Our task is to locate the biaxial strain in the (001) plane that brings the volume per atom of ZrHfTi2Mo2N6 (Pm) to 10.71 Å³, within 0.02 Å³, by means of r2SCAN calculations in VASP 6.6.1. Runs may be carried out at -2, -1, 0, +1 and +2 %, and at no other settings.

The first run, at 0 %, gives 10.59 Å³. We know from physics that stretching a crystal usually gives it more volume. With the present value too low, the appropriate next setting is +1 %, and the calculation there gives 10.71 Å³. This value is close enough to 10.71 Å³, and the search is complete after two runs.